**Biaxial strain in the (001) plane needed for a given mean nearest-neighbour distance in SnSiO4 (Cmmm)**

For SnSiO4 (Cmmm), the biaxial strain in the (001) plane is sought at which the mean nearest-neighbour distance comes to 1.866 Å (within 0.001 Å). The runs use rev-vdW-DF2 in CP2K. The accessible settings are limited to -1.5, -0.75, 0, +0.75 and +1.5 %.

At 0 % the first run gives 1.854 Å.

+0.75 % is chosen next, because the value is too low and stretching a crystal usually moves its atoms apart. It gives 1.860 Å.

The last two runs give a linear estimate of about +1.50 %. At +1.5 %, the nearest available setting, the result is 1.867 Å.

The target 1.866 Å is met within the tolerance, and the search ends.